# Minimum direct gap of Ga2O3 (R-3c) as a function of biaxial strain in the (11-20) plane

The aim was to find the biaxial strain in the (11-20) plane at which the minimum direct gap of Ga2O3 (R-3c) reached 4.21 eV, within 0.01 eV. This was answered with HSE06@PBE calculations in GPAW. Relaxation of the structures had been done with PBE, ahead of the calculations listed here. Only the settings -1.5, -1, -0.5 and 0 % were available for the runs.

The run at −1 % came first and gave 4.25 eV. The value was too high. With only one run, the direction was unknown, so a second run followed at −1.5 %, giving 4.28 eV. From the last two runs, a linear estimate pointed to about −0.33 %. At −0.5 %, the nearest setting available, the result was 4.21 eV. This was within the tolerance, and the search ended after three runs.